The aim is to find the pressure at which Mg5ZnO6 (Cmmm) has a mean nearest-neighbour distance of 2.080 Å, within 0.002 Å. The mean nearest-neighbour distance is calculated with PBEsol+D3(BJ) in SIESTA 5.4.2. Only the settings 0, 4, 8 and 12 GPa are accessible to the calculations.

At 8 GPa, the first calculation yields 2.064 Å. With the result too low, the search turns to the side indicated by physics: pressure usually brings the atoms closer together. Accordingly, 0 GPa is run next and returns 2.096 Å. A straight line through the two latest results gives about 4.0 GPa. The nearest setting that can be used is 4 GPa. It gives 2.079 Å. With this result inside the tolerance of the target, the search is complete.